Using GPAW with HSE06@PBE, we calculate the minimum direct gap of 13 crystals that contain mercury one at a time, until one reaches 3.632 eV within 0.100 eV. The crystal structures were not relaxed with the same method. That step had already been done with PBE.

The table below lists the mean atomic mass of each candidate, which is already known.

```
candidate       structure  mean atomic mass (u)
Zn2CdHgTe4             Cm                119.27
CaHgI2F2             R-3m                 88.74
MgHgW2O8               P2                 60.05
Mg2Hg2TeSe3            Cm                101.79
HgHF         half-Heusler                 73.53
Zn2CdHgS4           P-42m                 71.50
BeCdHgTe3            P3m1                117.47
K2HgSiSe4             I-4                 77.84
CaCdHg6S8           P-42m                100.78
CaZn2HgS4            P3m1                 62.46
HgSO4              Pmn2_1                 49.44
Ba2HgB2O6            R-3m                 53.90
Cs2CdHgCl6          Fm-3m                 79.15
```

Earlier results for crystals that contain mercury show that those with a higher mean atomic mass mostly have a smaller minimum direct gap. We use this to guide the choice of candidates. The calculation for CaCdHg6S8 comes first and gives 1.004 eV. This is too low, so we turn to a crystal with a lower mean atomic mass: Ba2HgB2O6, whose mean atomic mass is 53.90 u. It gives 3.253 eV. Since the value is too low, the next candidate should have a lower mean atomic mass. We take HgSO4, with 49.44 u, which gives 3.583 eV. This crystal is the one we were looking for, so the search ends here.